The goal is a formation energy of −1.3938 eV/atom, within 0.0700 eV/atom. We test 11 crystals that contain magnesium one by one, using r2SCAN in VASP 6.6.1. Known values of mean nearest-neighbour distance from earlier calculations:

```json
[
  {"candidate": "MgAg2Au", "structure": "Heusler", "mean nearest-neighbour distance (Å)": 2.831},
  {"candidate": "MgSe", "structure": "wurtzite", "mean nearest-neighbour distance (Å)": 2.570},
  {"candidate": "MgBi2O6", "structure": "P4_2/mnm", "mean nearest-neighbour distance (Å)": 2.085},
  {"candidate": "MgHgS2", "structure": "R-3m", "mean nearest-neighbour distance (Å)": 2.392},
  {"candidate": "MgZnCdTe3", "structure": "P3m1", "mean nearest-neighbour distance (Å)": 2.735},
  {"candidate": "Mg2ZnCdTe4", "structure": "Cm", "mean nearest-neighbour distance (Å)": 2.731},
  {"candidate": "Mg5Te3Se2", "structure": "R3m", "mean nearest-neighbour distance (Å)": 2.660},
  {"candidate": "MgSnO3", "structure": "Cmcm", "mean nearest-neighbour distance (Å)": 2.062},
  {"candidate": "CsMg4As2P", "structure": "P4/mmm", "mean nearest-neighbour distance (Å)": 2.779},
  {"candidate": "CaMg4PbS6O24", "structure": "P-3", "mean nearest-neighbour distance (Å)": 1.584},
  {"candidate": "Mg7Pd3", "structure": "Im-3m", "mean nearest-neighbour distance (Å)": 2.706}
]
```

In earlier results for crystals that contain magnesium, a higher formation energy mostly comes with a larger mean nearest-neighbour distance. Candidates are chosen with this in mind.

A first calculation, for CsMg4As2P, gives −0.8256 eV/atom.

Too high, so a crystal with a smaller mean nearest-neighbour distance is tried: MgHgS2, at 2.392 Å, which gives −0.8842 eV/atom.

Since the value is too high, we try MgBi2O6. Its mean nearest-neighbour distance of 2.085 Å is smaller. The result is −1.4240 eV/atom.

This crystal is the one sought, and the search stops.